# Selecting from point defects in crystals that contain indium by their gap between filled and empty levels

Here we search among 11 point defects in crystals that contain indium for one with a gap between filled and empty levels of 3.40 eV, within 0.10 eV. Each candidate is calculated in turn with HSE06 in the unnamed code. For each candidate, the distance to the site's neighbours is available from previous calculations and is listed below.

\begin{tabular}{lrrr}
\hline
candidate & crystal structure & defect & mean distance to neighbours (Å) \\
\hline
Mg2InPN4 & Pmn2\_1 & Hg-doped, cell of 64 atoms & 2.3180 \\
In4CuAg3Te8 & P-4 & Sb-doped, cell of 32 atoms & 2.7353 \\
In3AgP2Te2 & P-4m2 & 12.5\% Ge & 2.6008 \\
GaInO3 & P6\_3/mmc & 7.14\% Al & 1.8744 \\
InAgO2 & R-3m & Al-doped, cell of 28 atoms & 1.9602 \\
InBiO3 & R3c & Ti-doped, cell of 40 atoms & 2.1400 \\
Na3InP2O8 & C2/m & Se-doped, cell of 42 atoms & 2.1788 \\
InGaZnO4 & R3m & Fe-doped, cell of 49 atoms & 1.9576 \\
GaIn3Sb4 & I-42m & B-doped, cell of 32 atoms & 2.3555 \\
CuInS2 & I-42d & Sb-doped, cell of 32 atoms & 2.6359 \\
In3AgP2Se2 & P-4m2 & Tl-doped, cell of 32 atoms & 2.5998 \\
\hline
\end{tabular}

To choose the next candidate, we rely on a trend seen in earlier results for point defects in crystals that contain indium: a larger distance to the site's neighbours mostly comes with a smaller gap between filled and empty levels.

B-doped GaIn3Sb4 goes first, with a gap between filled and empty levels of 0.38 eV. That is too low, so next comes a crystal with a smaller distance to the site's neighbours: GaInO3 with 7.14% Al, whose distance to the site's neighbours is 1.8744 Å. It gives 3.35 eV. Its value matches the target of 3.40 eV within the tolerance, so this is the crystal the search was meant to find.